For AgCl (rock salt), the mean nearest-neighbour distance depends on the share of Ag replaced by K. We look for the setting that gives 3.12 Å, within 0.02 Å, using PET-OMAD-S in UPET. Only a fixed set of settings can be run: 0, 25, 50, 75 and 100 %.

A first calculation at 50 % gives 2.89 Å. Too low. Since one run gives no direction, the next run is at 0 %, and it yields 2.72 Å.

We moved in the wrong direction. So the next run goes to the other side, to 75 %, which gives 3.01 Å. The last step went the right way but not far enough. The next run goes further, to 100 %, and gives 3.12 Å. That is close enough to 3.12 Å, and we can stop here.

The table below lists every run described above, in the order in which it was made.

```
share replaced (%)	mean nearest-neighbour distance (Å)
50	2.89
0	2.72
75	3.01
100	3.12
```